### Candidate search for a given elastic constant C11 among crystals of space group R3m that contain selenium

9 crystals of space group R3m that contain selenium are candidates. Goal: elastic constant C11 106 GPa within 1 GPa. The elastic constant C11 of each is computed in turn with PBEsol in VASP. The table below lists the mean nearest-neighbour distance of every candidate, taken from earlier calculations.

```
candidate    mean nearest-neighbour distance (Å)
AlHgSbSe                                    2.55
NaAsTeSe                                    2.82
Cd4Te2SeS                                   2.65
ZnSe                                        2.44
MgZn3Se2S2                                  2.38
NbCu3Te3Se                                  2.49
NaSbTeSe                                    2.95
CdPb3Te2Se2                                 3.03
Mg2Zn3SeS4                                  2.36
```

Among crystals of space group R3m that contain selenium, a larger mean nearest-neighbour distance mostly goes with a lower elastic constant C11, according to earlier results. The search uses this.

Starting with NbCu3Te3Se, the calculation gives 75 GPa.

The value is too low. MgZn3Se2S2, with a smaller mean nearest-neighbour distance of 2.38 Å, comes next and gives 108 GPa.

Too high. Next is ZnSe, with the larger mean nearest-neighbour distance of 2.44 Å, giving 107 GPa.

With a target of 106 GPa, this crystal meets the criterion, and no further crystals are needed.